At which pressure does the mean nearest-neighbour distance of Cu (fcc) reach 2.546 Å, within 0.002 Å? This question is answered by calculations with ADP in LAMMPS. Each run must use one of the following settings: 0, 1.5, 3 and 6 GPa.

Starting at 0 GPa, the value comes out as 2.556 Å. The value obtained so far is too high. Since pressure usually brings the atoms closer together, the next run uses 3 GPa, which gives 2.538 Å.

The last two runs suggest, by a linear estimate, a setting of about 1.7 GPa. The closest one available is 1.5 GPa, and it yields 2.547 Å. The result falls within the tolerance, and the search stops after three runs.